**Matching a required density among crystals that contain aluminium**

Task: find which of 9 crystals that contain aluminium has a density of 3.071 g/cm³, within 0.100 g/cm³. Density is calculated one candidate at a time with PBE in GPAW.

Known mean atomic mass for all candidates is listed below.

| candidate | structure | mean atomic mass (u) |
|---|---|---|
| AlGa2SbAs2 | Imm2 | 73.01 |
| TaAlFe2 | Heusler | 79.91 |
| MnAlFe2 | Heusler | 48.40 |
| Al3B5C | Amm2 | 16.33 |
| Ti2Al3Ru3 | P-4m2 | 59.99 |
| Li2AlAg | Heusler | 37.18 |
| Al2Te3 | R3 | 87.35 |
| Y2ScAlN4 | I4/mmm | 38.22 |
| Al3Ag | I4/mmm | 47.20 |

Earlier results for crystals that contain aluminium mostly pair a higher mean atomic mass with a higher density. The next candidate is chosen on that basis. The first candidate is Ti2Al3Ru3, with a density of 6.798 g/cm³. To bring the value down, Al3B5C (mean atomic mass 16.33 u, so lower) is tried: 3.116 g/cm³. That meets the target within the tolerance. This crystal is the one sought, and the search ends here.